Determination of the biaxial strain in the (100) plane at which MgZnH4O4 (P2/m) attains a given band gap

The question to be answered is at which biaxial strain in the (100) plane the band gap of MgZnH4O4 (P2/m) reaches 4.97 eV, within 0.02 eV. It is answered by calculations with HSE06@PBE in GPAW 26.7.0. Before the values were computed, the structures were relaxed with PBE+D3(BJ). Only a limited set of settings is available for the calculations, namely -2.4, -1.2, 0, +1.2 and +2.4 %.

At 0 %, the calculation yields 5.06 eV.

A value above the target is obtained, and a second point is needed to see the trend. At −2.4 %, the result is 5.23 eV.

Drawing a straight line through the two most recent results places the target at about +1.3 %. The calculation is carried out at +1.2 %, the setting closest to this, giving 4.97 eV.

The result agrees with the target within the tolerance, so the search is stopped after three runs.